Which of 9 crystals of four elements has a mean nearest-neighbour distance of 2.6070 Å, within 0.0300 Å? I worked through them one at a time with r2SCAN calculations in VASP 6.6.1. The table below gives the known mean atomic mass of each candidate.

```
candidate           mean atomic mass (u)
Al5Ga2In3As10 (Pm)                  68.4
BaPbNCl (Pmm2)                      98.5
CaAlAsO (P6_3mc)                    39.5
CuBSeS (P-4)                        46.3
AlB5Sb2N4 (Cm)                      31.7
Al2GaInO6 (R3)                      33.5
Hf2SiGeO8 (I-4)                     48.8
ZrTiTa2Si4 (Pmm2)                   76.7
InCu2BTe4 (I-4)                     95.4
```

In earlier results for crystals of four elements, the ones with a higher mean atomic mass mostly had a larger mean nearest-neighbour distance, which is what I used here.

First I calculated AlB5Sb2N4 and got 1.6284 Å.

That is too low. The next candidate has a higher mean atomic mass. It is BaPbNCl, at 98.5 u, and it gives 2.6147 Å.

That matches 2.6070 Å, so this is the crystal I was after, found in two runs.